# A crystal with a set density of states near the Fermi level, chosen from crystals that contain calcium

One candidate at a time, r2SCAN calculations in VASP give the density of states near the Fermi level of 11 crystals that contain calcium, with the aim of reaching 0.55 states/eV per atom within 0.02 states/eV per atom.

The following table lists the volume per atom of each candidate, taken from earlier calculations.

```
candidate            volume per atom (Å³)
Ca2N (R-3m)                        24.112
Ca7La (P-6m2)                      42.611
Ca6SiSnN2 (Fm-3m)                  22.754
CaFe2P2 (I4/mmm)                   14.404
CaCu4As2 (R-3m)                    15.897
Ca4Bi2PN (Amm2)                    26.593
CaBe2Ge2 (P4/nmm)                  15.849
CaIn2 (cubic Laves)                26.984
CaIn2C2 (P2/m)                     18.182
CaHgGeSb2 (P-6m2)                  30.751
CaHg2 (P6/mmm)                     25.550
```

Since earlier results for crystals that contain calcium show a larger volume per atom mostly going with a higher density of states near the Fermi level, the volume per atom is used to guide the choice.

The first candidate is CaHg2, and its density of states near the Fermi level comes out as 0.45 states/eV per atom. This is too low, so a crystal with a larger volume per atom is next: Ca4Bi2PN, whose volume per atom is 26.593 Å³. It gives 0.18 states/eV per atom. Against the rule of thumb, Ca4Bi2PN took the result further from the target. The volume per atom is therefore not all that matters, and the search proceeds. With the value too low, a candidate with a larger volume per atom follows. CaHgGeSb2, whose volume per atom is 30.751 Å³, gives 0.56 states/eV per atom. With this, the search has found the crystal it was looking for after three runs.